# Target mean nearest-neighbour distance for Sr3CdFe2O6 (C2/m): a scan over biaxial strain in the (100) plane

The target is a mean nearest-neighbour distance of 2.205 Å for Sr3CdFe2O6 (C2/m), with a tolerance of 0.002 Å. The setting varied is the biaxial strain in the (100) plane. Each run uses PET-OMat-S in UPET 0.3.1. Calculations could be carried out at -1.6, -0.8, 0, +0.8 and +1.6 % and at no other settings.

The first run, at -0.8 %, gives 2.183 Å. The value obtained so far is too low. Since stretching a crystal usually moves its atoms apart, the search moves to 0 %. This run gives 2.192 Å. Fitting a straight line to the last two runs points to about +1.16 %. We take +0.8 % as the nearest option. The result is 2.199 Å. A straight line through the last two runs reaches the target at about +1.49 %. The nearest available setting is +1.6 %. It gives 2.205 Å. The result is within the tolerance. No further runs are needed.